We determine the thickness of a film with (110) faces for which the ionisation energy of ZnTe (zinc blende) equals 5.52 eV within 0.01 eV, and we do so by running LAK calculations in VASP. For the geometry, we rely on a prior relaxation with r2SCAN. Only the settings 4.3, 8.6, 12.8 and 17.1 Å are open to us for calculations.

The first run, at 12.8 Å, gives 5.37 eV. The value lies below the target. Since a single run does not tell us the direction, we try 8.6 Å next and obtain 5.39 eV. We keep the direction of the last step and go further, to 4.3 Å, where we get 5.52 eV. This meets the target of 5.52 eV within the tolerance, and the search finishes after three runs.